Choosing pressure to set the lattice parameter c of MgGeBiP (R3m)

Using PET-MAD-S 1.6 in UPET 0.3.1, I look for the pressure at which MgGeBiP (R3m) reaches a lattice parameter c of 27.904 Å, within 0.070 Å. I can run calculations only at the following settings: 0, 2, 4 and 8 GPa.

The first run, at 8 GPa, gives 27.068 Å. So far the result is too low. Because pressure usually shortens the lattice parameters, the next run used 2 GPa. It gives 27.919 Å. This result lies within the tolerance of the target, and I stop after two runs. An interpolation between the runs places exactly 27.904 Å near 2.11 GPa.